For Sc3Ga2N5 (I4/mmm), the share of Ga replaced by Y that brings the volume per atom to 11.242 Å³ within 0.100 Å³ was sought through calculations with PET-MAD-S 1.6 in UPET. The settings available for the runs are limited to 0, 25, 50, 75 and 100 %.

A first run was made at 0 % and gave 10.585 Å³. With the first run placed at the end of the range and its value found to be too low, the settings on one side were excluded. The calculation at 50 % followed and gave 11.736 Å³. According to a straight line through the two latest results, the target lies at about 29 %. At 25 %, the nearest possible setting, 11.193 Å³ was obtained. As this falls within the tolerance, no further settings were examined.